Which of the crystals that contain nitrogen has the wanted band gap

Using GPAW 26.7.0 with LDA, we calculate the band gap of 11 crystals that contain nitrogen one at a time, until one reaches 1.54 eV within 0.09 eV. The crystal structures used here had been relaxed beforehand with PBEsol.

We already know the mean atomic mass of each crystal, and the table gives these values.

| candidate | mean atomic mass (u) |
|---|---|
| CdCN2 (R-3m) | 38.1 |
| ScGaIn2N4 (Cm) | 50.0 |
| KLi3H8N4 (I-4) | 7.8 |
| In2AsN (P-4m2) | 79.6 |
| Sc2GaN3 (I4/mmm) | 33.6 |
| Ga2SbN (Pm) | 68.8 |
| Ca2HN (P-3m1) | 23.8 |
| Ga2SbN (P3m1) | 68.8 |
| Nb4CN3 (P-3m1) | 53.2 |
| Sc3Te3N (P-62m) | 76.0 |
| Hf3Si3N8 (P-6) | 52.3 |

Earlier results for crystals that contain nitrogen show that those with a higher mean atomic mass mostly have a smaller band gap. We use this to guide the choice of candidates. Our starting candidate is Ga2SbN (P3m1). Its band gap turns out to be 0.00 eV. This is too low, so we turn to a crystal with a lower mean atomic mass: Sc2GaN3, whose mean atomic mass is 33.6 u. It gives 0.31 eV. The result is below the target. We therefore choose a candidate with a lower mean atomic mass, namely KLi3H8N4 at 7.8 u, and obtain 2.06 eV. From a linear estimate based on the last two runs, the target should lie at a mean atomic mass near 15.5 u. The closest candidate left is Ca2HN, with 23.8 u. Its result is 1.57 eV. The result lies within the tolerance, which makes this the crystal sought. No further candidates need to be checked.